Finding the thickness of a film with (010) faces at which HfTiN (Cmmm) reaches a set surface energy

Search over thickness of a film with (010) faces for HfTiN (Cmmm). Target surface energy: 2.727 J/m² within 0.006 J/m². Each run is a PBEsol calculation in VASP 6.6.1. Calculations can be done for 3.7, 7.5, 11.2 and 15 Å and for no other settings.

The search starts at 11.2 Å, which gives 2.848 J/m².

This is too high. One run does not show which way to go, so a second run is made at 3.7 Å. It gives 2.728 J/m².

This lies within the tolerance. The search ends.